The target is a volume per atom of 24.8 Å³ within 0.4 Å³. Candidates are 8 crystals that contain zirconium, calculated successively with PBEsol in the unnamed code.

Each candidate's mean atomic mass is available beforehand:

| candidate | structure | mean atomic mass (u) |
|---|---|---|
| ZrTiGe | P-62m | 71 |
| ZrTi2NbN4 | R3m | 42 |
| ZrTaC2 | P-4m2 | 74 |
| ZrNb2C3 | P-3m1 | 52 |
| ZrTiO4 | P4/mmm | 34 |
| ZrAs | NiAs type | 83 |
| MgZr2P3Cl | P4/mmm | 48 |
| Zr2Pb3S7 | I4/mmm | 86 |

Among crystals that contain zirconium, a higher mean atomic mass has mostly gone with a larger volume per atom in earlier results, and this guides the search.

1. First, ZrAs is calculated: 20.3 Å³.
2. The result falls short of the target. Next is Zr2Pb3S7, with a higher mean atomic mass of 86 u, which yields 24.5 Å³.

The search stops here: this is the crystal sought.